Here the question is which crystal among 12 crystals that contain aluminium reaches a longitudinal speed of sound of 4.551 km/s, within 0.200 km/s. We calculate the longitudinal speed of sound candidate by candidate with PET-MAD-S 1.6 in UPET. Below you find the mean atomic mass of each candidate, taken as known before the search starts.

| candidate | mean atomic mass (u) |
|---|---|
| Al5GaIn2As5N3 (Pm) | 53.2 |
| Ba3Al2In2 (Immm) | 99.4 |
| Al4Sb3As (P-4m2) | 68.5 |
| NbAlRu2 (Heusler) | 80.5 |
| Al4PN3 (P-43m) | 22.6 |
| Sc5AlN6 (P31m) | 28.0 |
| Sc2AlGa3N6 (P3m1) | 34.2 |
| AlIr7 (Fm-3m) | 171.6 |
| Al2Ga2SbP3 (Amm2) | 51.0 |
| MgZrAlIr (F-43m) | 83.7 |
| Al3Ga4P7 (R3m) | 41.2 |
| YAl2GaN4 (P-42m) | 33.6 |

The choice of candidates is guided by earlier results for crystals that contain aluminium, in which a higher mean atomic mass mostly comes with a lower longitudinal speed of sound. The first candidate is Al4PN3, and the calculation gives 10.102 km/s. Too high. A crystal with a higher mean atomic mass should bring us closer, so we try Ba3Al2In2 with 99.4 u, which gives 3.245 km/s. A straight line through the last two results puts the target at a mean atomic mass of about 84.8 u. Of the candidates left, MgZrAlIr is closest, at 83.7 u. It gives 5.056 km/s. The results collected so far, read together with the rule behind the search, place the mean atomic mass of the wanted crystal between 83.7 u and 99.4 u. Since no candidate that remains untried has a mean atomic mass in that interval, the search stops here. The nearest value came from MgZrAlIr, which gave 5.056 km/s.